Reaching a target density for CdHgTeS (R3m) by adjusting the biaxial strain in the (0001) plane

In this example we search for a value of the biaxial strain in the (0001) plane. At that value, the density of CdHgTeS (R3m) should be 6.12 g/cm³, give or take 0.02 g/cm³. We use PBE in the unnamed code for every run. Keep in mind that only a few settings are available. They are -3, -1.5, 0, +1.5 and +3 %.

We begin at 0 %. The first run gives 6.25 g/cm³. The current value is too high. Here the physics helps, since stretching a crystal usually lowers its density. The next setting is therefore +3 %. It gives 6.02 g/cm³. From the last two runs, a linear estimate gives about +1.7 %. The nearest available setting is +1.5 %. It yields 6.13 g/cm³. This result is within the tolerance. No more runs are needed.

For reference, the following table collects all the runs in the order we made them.

| strain (%) | density (g/cm³) |
|---|---|
| 0 | 6.25 |
| 3 | 6.02 |
| 1.5 | 6.13 |